Searching among crystals of space group P-42m that contain sulfur for a target lattice parameter a

We have 13 crystals of space group P-42m that contain sulfur and want one with a lattice parameter a of 6.2990 Å, give or take 0.0400 Å. The lattice parameter a is obtained from r2SCAN calculations in VASP, for one candidate after another. The candidates and their known mean atomic masses are as follows.

```json
[
  {"candidate": "Hg4TeSe2S", "mean atomic mass (u)": 140},
  {"candidate": "Zn4Te2SeS", "mean atomic mass (u)": 78},
  {"candidate": "Na2CaYCuS4", "mean atomic mass (u)": 41},
  {"candidate": "ZrHf3S8", "mean atomic mass (u)": 74},
  {"candidate": "Li2VCuS4", "mean atomic mass (u)": 32},
  {"candidate": "CaBe6CdS8", "mean atomic mass (u)": 29},
  {"candidate": "Cd4TeSe2S", "mean atomic mass (u)": 96},
  {"candidate": "CaCdHg6S8", "mean atomic mass (u)": 101},
  {"candidate": "Zn4TeSe2S", "mean atomic mass (u)": 72},
  {"candidate": "Mg4Te2SeS", "mean atomic mass (u)": 58},
  {"candidate": "Cd4Te2SeS", "mean atomic mass (u)": 102},
  {"candidate": "Cu3AsSe2S2", "mean atomic mass (u)": 61},
  {"candidate": "Hg4Te2SeS", "mean atomic mass (u)": 146}
]
```

We choose with a rule drawn from earlier results for crystals of space group P-42m that contain sulfur: a higher mean atomic mass mostly means a larger lattice parameter a.

The first candidate is Mg4Te2SeS, with a lattice parameter a of 6.1387 Å. Too low. The next candidate, ZrHf3S8, has a higher mean atomic mass (74 u) and gives 6.1993 Å. A straight line through the last two results puts the target at a mean atomic mass of about 100 u. Of the candidates left, CaCdHg6S8 comes nearest (101 u), and it gives 5.9713 Å. The result for CaCdHg6S8 moved away from the target, against the rule of thumb, so the mean atomic mass is evidently not all that counts. We continue the search. To bring the value up, we pick Hg4TeSe2S, whose mean atomic mass of 140 u is higher. This yields 6.2341 Å. The value is below the target, so we turn to a crystal with a higher mean atomic mass. For Hg4Te2SeS, at 146 u, the result is 6.3347 Å. That matches 6.2990 Å within the tolerance, so this crystal is the one sought, found after five runs.